For GaIn5Sb5P (Cm), the share of Sb replaced by As giving a lattice parameter c of 12.6985 Å within 0.0300 Å is located with WC calculations in SIESTA. Calculations can be carried out only at 0, 20, 60, 80 and 100 %.

Starting at 80 %, the result is 12.2021 Å. This is too low, and the direction is not yet known, so a second run is made at 20 %. It gives 12.6393 Å. The direction was right, but the change was too small. At 0 %, further on, 12.7683 Å is obtained. The target of 12.6985 Å is bracketed by the adjacent settings 0 % and 20 %, neither of which is close enough. The best available result is therefore 12.6393 Å, from 20 %. A straight line between the two results reaches 12.6985 Å at approximately 11 %.